The question is which strain along [010] under uniaxial stress gives ZnCdW2O8 (P2) a band gap of 4.668 eV, within a tolerance of 0.007 eV. Each step is a calculation with HSE06@PBE, carried out in GPAW 26.7.0. The geometry of each crystal came from an earlier relaxation with LDA, a method other than the one used for the values here. Runs are available at -3, -1.5, 0, +1.5 and +3 % and at no other settings.

The search begins at 0 %, where the result is 4.701 eV. Since the value is too high and the direction is not yet known, a second run is made at +3 %. It yields 4.629 eV. Fitting a straight line to the last two points puts the target near +1.4 %. At +1.5 %, the nearest setting available, the result is 4.664 eV. With that, the target of 4.668 eV is met within the tolerance, and three runs turned out to be enough.